The question is which biaxial strain in the (0001) plane gives MoSe2 (P6_3/mmc) a band gap of 0.775 eV, within a tolerance of 0.007 eV. Each step is a calculation with LDA, carried out in GPAW 26.7.0. Because runs can only be performed at -3, -2, -1 and 0 %, the question comes down to choosing among these settings.

To begin with, a run at 0 % gives 0.698 eV. The search began at the edge of the range, where the result turned out too low. That narrowed the options to settings on one side only, and the following run, with -2 %, gives 0.780 eV. That falls inside the tolerance, which brings the search to a close. To reach exactly 0.775 eV, interpolation between the runs points to about -1.88 %.